We seek the biaxial strain in the (0001) plane at which TiCr3Mo4N8 (P3m1) has a volume per atom of 8.893 Å³, to within 0.030 Å³, and we use PBEsol in VASP to find it. We can run the calculation only at -4.5, -3, -1.5 and 0 %.

We start the search at 0 %, which gives 9.075 Å³.

The value so far is too high. Since stretching a crystal usually gives it more volume, the next run moves to -1.5 %, which gives 8.877 Å³.

The result is close enough to the target of 8.893 Å³, so no further run is needed.

Interpolating between the runs, we expect exactly 8.893 Å³ at about -1.38 %.